To find the pressure for which the lattice parameter a of MgZnO2 (P3m1) is 3.2423 Å (within 0.0030 Å), I ran a series of rigid-ion Morse calculations in LAMMPS. Only 0, 2.5, 5, 7.5 and 10 GPa can be used as settings.

At 7.5 GPa, the first calculation yields 3.1964 Å. At this point the result was too low. It is known that pressure usually shortens the lattice parameters, so the next run used 2.5 GPa and gave 3.2262 Å.

Drawing a straight line through the two most recent results puts the target at roughly −0.2 GPa. The nearest setting I can use is 0 GPa. It gives 3.2438 Å. That is close enough to the target of 3.2423 Å, and no further runs were needed.